### Which biaxial strain in the (001) plane gives Mg4ZrN4 (P-43m) the minimum optical phonon frequency we want

The target is a minimum optical phonon frequency of 192.55 cm⁻¹ for Mg4ZrN4 (P-43m), within 0.60 cm⁻¹. I varied the biaxial strain in the (001) plane and calculated each setting with PBE in VASP. Any run would have to use one of 0, +0.5, +1 and +1.5 %.

At 0 %, the first result is 205.08 cm⁻¹. My first run sat at the very end of the available settings. Its value came out too high. So the search can only move in one direction. I ran +1 % next. The result is 196.98 cm⁻¹. Drawing a straight line through the last two points puts the target near +1.55 %. The nearest setting I can use is +1.5 %. It gives 192.41 cm⁻¹. This is close enough to 192.55 cm⁻¹. The search ends after three runs.